At which share of Sc replaced by Al does the lattice parameter a of Sc3InN4 (Cmmm) come to 6.363 Å, to within 0.020 Å? This is answered here by SevenNet-l3i5 calculations using SevenNet 0.13.0. The available settings are restricted to 0, 33.3, 66.7 and 100 %.

At 66.7 %, a value of 6.200 Å is obtained. As the result is too low and a single run does not indicate the direction, a second calculation is performed at 0 %, yielding 6.448 Å. On a straight line through the last two results the target lies near 23 %. This is approximated by 33.3 %, which gives 6.353 Å. The tolerance is met, and no further runs are needed. In all, three runs were made.